**Choosing the share of Nb replaced by V that gives Nb4N5 (I4/m) a target mean nearest-neighbour distance**

The task: find the share of Nb replaced by V at which Nb4N5 (I4/m) has a mean nearest-neighbour distance of 1.9964 Å, give or take 0.0070 Å. Each trial is a PBEsol calculation run in VASP 6.6.1. For this exercise, a calculation can be done at 0, 25, 50, 75 and 100 %, but not in between or beyond these values.

We start at 100 %. The result is 1.9514 Å.

We began at one end of the range and got a value below the target. The search can only continue in one direction now. Trying 50 % gives 2.0104 Å.

Since the target falls between the runs at 50 % and 100 %, the next setting is 75 %, in between. The result is 1.9732 Å.

The search ends without a match. The target of 1.9964 Å falls between 50 % and 75 %, two neighbouring settings, and neither is close enough. The better of them is 50 %, at 2.0104 Å. A straight line between their results crosses the target at about 59 %.